This search looks for the shear strain between [010] and [001] at which Si3GeO8 (Cmmm) has a mean nearest-neighbour distance of 1.809 Å, within 0.001 Å. Each run uses rigid-ion Morse in LAMMPS 22 Jul 2025. Runs are available only at 0, +1.12, +2.25 and +3.38 %.

Starting at +3.38 %, the calculation gives 1.800 Å. The starting setting was the most extreme one available. Its value fell short of the target. Settings on the far side do not exist, so the search moved the other way. With +1.12 %, the value is 1.818 Å. The last two runs, joined by a straight line, point to about +2.3 %. The next run is at +2.25 %, the nearest setting. It gives 1.809 Å. The target of 1.809 Å is reached within the tolerance. The search ends here after three runs.

Below is a table of all runs from this description, listed in order of execution.

```
strain (%),mean nearest-neighbour distance (Å)
3.38,1.800
1.12,1.818
2.25,1.809
```